This search looks for the biaxial strain in the (0001) plane that brings the volume per atom of InCoNi (P3m1) to 13.541 Å³ within 0.040 Å³. All runs use PBEsol in GPAW 26.7.0. Only the settings 0, +1, +2 and +3 % were available for the runs.

Starting at 0 %, the calculation gives 13.273 Å³. With the value too low, the choice of the next setting follows from the fact that stretching a crystal usually gives it more volume. It is +2 %, with a result of 13.650 Å³. The last two runs, joined by a straight line, point to about +1.4 %. The run is made at +1 %, the nearest available setting, with a result of 13.457 Å³. The search ends without a match. Settings +1 % and +2 % are neighbours and their results bracket 13.541 Å³, yet both fall outside the tolerance. Of the two, +1 % comes closest at 13.457 Å³. Linear interpolation puts the target at about +1.4 %.